Searching crystals that contain silver for a target density

The target is a density of 9.77 g/cm³, within 0.20 g/cm³. There are 10 crystals that contain silver to choose from. Candidates are calculated one by one, using AM05 in VASP 6.6.1.

Each candidate comes with a known mean atomic mass. The values are listed here.

| candidate | mean atomic mass (u) |
|---|---|
| AlAgTe2 (I-42d) | 97.51 |
| Cs2YAgCl6 (Fm-3m) | 67.53 |
| Ag3Sb (P-6m2) | 111.34 |
| TaAgO3 (cubic perovskite) | 67.36 |
| Zr2Ag (I4/mmm) | 96.77 |
| K2VAgTe4 (Fddd) | 93.43 |
| In2Ag (P4/mmm) | 112.50 |
| InAgTeSe (Pmm2) | 107.32 |
| Ag3Sb (Pmm2) | 111.34 |
| AgPt (R-3m) | 151.48 |

Among crystals that contain silver, a higher mean atomic mass mostly goes with a higher density. Earlier results show this. We use it to pick the next candidate.

The first candidate is AgPt. Its density comes out at 16.21 g/cm³. That is too high. So the next crystal should have a lower mean atomic mass. The choice is InAgTeSe, with a mean atomic mass of 107.32 u. It gives 5.86 g/cm³. This lies below the target. A higher mean atomic mass should help. Ag3Sb (P-6m2) is taken next, with a mean atomic mass of 111.34 u. The result is 9.63 g/cm³. That is close enough to 9.77 g/cm³. So this crystal is the answer. It took three runs.